ZnIn2O4 (Pnma): strain along [100] under uniaxial stress for a specified transverse strain

This search finds the strain along [100] under uniaxial stress for which ZnIn2O4 (Pnma) reaches a transverse strain of -0.9 %, with a tolerance of 0.1 %. Runs use MACE-MPA-0 in MACE. Permitted settings for the runs are -2.4, -1.2, +1.2 and +2.4 %. Intermediate values are not available.

Run 1 is at -2.4 %: 0.9 %. The value is too high. Since a crystal that is stretched in one direction usually shrinks across it, the next run uses -1.2 %, which gives 0.5 %. The last two runs, joined by a straight line, meet the target at roughly +3.0 %. The next run is at +2.4 %: -0.9 %. This is close enough to -0.9 %. The search is complete.